### Which of the films that contain indium has the wanted surface energy?

We search 10 films that contain indium for a crystal whose surface energy is 0.521 J/m² to within 0.030 J/m². Each candidate is calculated separately with MACE-MPA-0, using MACE. The table below gives the mean nearest-neighbour distance for each candidate, taken from earlier calculations.

| candidate | crystal structure | film | mean nearest-neighbour distance (Å) |
|---|---|---|---|
| In3As2N(100) | Imm2 | 6.0 Å | 2.309 |
| AlIn2P2N(11-20) | P3m1 | 5.8 Å | 2.242 |
| InCuO2(11-20) | R-3m | 8.4 Å | 1.926 |
| ScInO3(001) | C2/m | 6.6 Å | 2.125 |
| In6PN5(10-10) | P31m | 10.9 Å | 2.171 |
| AlIn2Cu3O6(100) | C2/m | 14.1 Å | 1.898 |
| La4InTe3(100) | I4/mmm | 16.0 Å | 3.203 |
| In2SbP(11-20) | R3m | 4.4 Å | 2.598 |
| In4CuAg(100) | I422 | 13.7 Å | 2.810 |
| In2Ni3Au(100) | I4mm | 7.8 Å | 2.518 |

We can use a trend from earlier results for films that contain indium: those with a larger mean nearest-neighbour distance mostly show a lower surface energy.

1. First, ScInO3(001) is calculated, with a result of 0.727 J/m².
2. The result is too high. Going to a larger mean nearest-neighbour distance leads us to AlIn2P2N(11-20) (mean nearest-neighbour distance 2.242 Å), with a result of 0.691 J/m².
3. From a straight line through the two most recent results, the target corresponds to a mean nearest-neighbour distance of about 2.794 Å. The closest remaining crystal is In4CuAg(100) (2.810 Å), with a result of 0.492 J/m².

This crystal meets the target within the tolerance, and no further candidates need to be checked.